The question here is which of 9 crystals that contain lead has a band gap of 1.5 eV, to within 0.1 eV. I calculated the band gap of the candidates one after another with rev-vdW-DF2, using Quantum ESPRESSO 7.5. Before these calculations, I had relaxed all structures with PBEsol.

I list below the mean atomic mass of each candidate, which is known in advance.

```
candidate	structure	mean atomic mass (u)
CaPb2	P6_3/mmc	151.49
Pb5Te2Se2S	Imm2	148.12
PbClF	P4/nmm	87.22
Mg3PbS4	R3m	51.04
SiGePb	P3m1	102.64
SnPbSeO2	I4mm	87.38
SrTi2PbO6	I-42m	48.65
Pb5Te2SeS2	R3m	143.43
SiGe2Pb	P3m1	95.14
```

Earlier results for crystals that contain lead show that those with a higher mean atomic mass mostly have a smaller band gap. I used this trend to guide the choice of candidates. The search opened with SnPbSeO2, which yielded 0.0 eV. The value falls short of the target. I therefore chose a candidate with a lower mean atomic mass, namely SrTi2PbO6 (48.65 u), and obtained 1.9 eV. A linear estimate from the last two results places the target near a mean atomic mass of 56.80 u. The nearest remaining candidate is Mg3PbS4, with 51.04 u, which gave 1.5 eV. This matches the target of 1.5 eV within the tolerance, so the search ended here after three runs.